# Finding the biaxial strain in the (001) plane at which Al7Co2Cu3Ru2 (P4mm) reaches a target mean nearest-neighbour distance

I ask at which biaxial strain in the (001) plane the mean nearest-neighbour distance of Al7Co2Cu3Ru2 (P4mm) reaches 2.5478 Å, within 0.0010 Å, and answer this with PET-OMat-S calculations in UPET. I could only run calculations at 0, +0.8, +1.6 and +2.4 %, so the answer is restricted to these settings.

I begin at +2.4 %, where I find 2.5570 Å. At this point my result was too high. It is known that stretching a crystal usually moves its atoms apart, so the next setting I chose was +0.8 %, and it yielded 2.5406 Å. From a linear estimate based on the last two runs, I expect the target near +1.50 %. I run the closest available setting, +1.6 %, and obtain 2.5481 Å. The result agrees with 2.5478 Å within the tolerance, which concluded the search. In total I made three runs.

All calculations described above appear in the following table, in the order they were made.

| strain (%) | mean nearest-neighbour distance (Å) |
|---|---|
| 2.4 | 2.5570 |
| 0.8 | 2.5406 |
| 1.6 | 2.5481 |